**The biaxial strain in the (0001) plane that gives GaSe (R3m) a chosen minimum direct gap**

The target is a minimum direct gap of 1.00 eV for GaSe (R3m), within 0.05 eV. The setting to vary is biaxial strain in the (0001) plane. Each run uses r2SCAN+D4 in VASP 6.6.1. The crystal structures were relaxed beforehand with PBE+D3(BJ). The settings at which a calculation may be performed are restricted to -2, -1, 0, +1 and +2 %.

Start at 0 %. The result is 1.23 eV. The value is above the target. The direction is not yet known. A second run at +1 % gives 0.98 eV. This is within the tolerance. The search ends here. For exactly 1.00 eV, interpolation between the runs gives about +0.92 %.